### Finding the biaxial strain in the (0001) plane at which SiC (P6_3mc) reaches a target volume per atom

The question: at which biaxial strain in the (0001) plane does the volume per atom of SiC (P6_3mc) reach 9.9 Å³, within 0.1 Å³? We answer it with PBE calculations in VASP. Runs are possible only at -3, -1.5, 0, +1.5 and +3 %.

At 0 %, the first run gives 10.5 Å³.

The value so far is too high. Since stretching a crystal usually gives it more volume, the next setting is −1.5 %. It gives 10.2 Å³.

From the last two runs, a linear estimate gives about −3.0 %. The closest setting we can use is −3 %. This gives 9.9 Å³.

This meets the target of 9.9 Å³. The search took three runs.

Below are all the runs from above. They appear in the order in which they were made.

```
strain (%),volume per atom (Å³)
0,10.5
-1.5,10.2
-3,9.9
```